## Volume per atom of Ga3InTeSe3 (P3m1) as a function of biaxial strain in the (0001) plane

This search determines the biaxial strain in the (0001) plane that gives Ga3InTeSe3 (P3m1) a volume per atom of 28.1 Å³ within 0.1 Å³. Each run is a MACE-MPA-0+D3(BJ) calculation in MACE. Results can be obtained for 0, +1, +2 and +3 %, and for no setting in between or beyond.

The search begins at 0 %, which gives 26.9 Å³. The last result is too low. Given that stretching a crystal usually gives it more volume, the search moves to +1 %. This setting yields 27.3 Å³. A linear estimate based on the last two runs gives roughly +3.0 %. The next run uses +3 %, nearest to that, and yields 28.1 Å³. This run is within the tolerance. No further settings are tried.